### Identifying a crystal with the required Young's modulus from among crystals that contain strontium

The task is to find which of 15 crystals that contain strontium has a Young's modulus of 35.8 GPa, to within 8.0 GPa. The Young's modulus is calculated for one candidate at a time with MACE-MPA-0 in MACE.

Values of mean nearest-neighbour distance from earlier calculations are available for all candidates and are given here.

| candidate | structure | mean nearest-neighbour distance (Å) |
|---|---|---|
| SrCaSn2O6 | P4/mmm | 2.2081 |
| Sr3CaAs2H2 | Fmmm | 2.6585 |
| Sr2FeBiO6 | Fm-3m | 2.1934 |
| SrSc2ZrO6 | P2_1/c | 2.0353 |
| Sr2Pb2As3Cl3 | Cm | 2.8730 |
| Sr2RuSnO6 | Fm-3m | 2.1823 |
| Sr3Sb4 | Fdd2 | 3.1314 |
| SrHfRu2Si2 | P4mm | 2.6076 |
| Sr2CaSe3 | P-3m1 | 3.0785 |
| SrEuGa8 | C2/m | 2.7351 |
| Sr2HfSnO6 | P4/m | 2.1911 |
| Sr2NbAgO6 | Fm-3m | 2.1941 |
| Sr2ZrHfO6 | P4/m | 2.2027 |
| SrMgCuBi2 | P3m1 | 2.9438 |
| SrLi4Se2I2 | P4/mmm | 2.7254 |

For crystals that contain strontium, previous results indicate that the Young's modulus is mostly lower where the mean nearest-neighbour distance is larger. The choice of the next candidate follows this trend.

The first calculation, for SrSc2ZrO6, yields 102.7 GPa.

The value exceeds the target. We therefore moved to SrCaSn2O6, whose mean nearest-neighbour distance is larger at 2.2081 Å, and obtained 208.4 GPa.

SrCaSn2O6 departs from the rule of thumb, its result lying further from the target, so the mean nearest-neighbour distance alone is an imperfect guide. Being too high, this points towards a larger mean nearest-neighbour distance. The candidate Sr3Sb4, with a mean nearest-neighbour distance of 3.1314 Å, gives 35.7 GPa.

The result lies within tolerance of the target of 35.8 GPa, so the search closes with this crystal.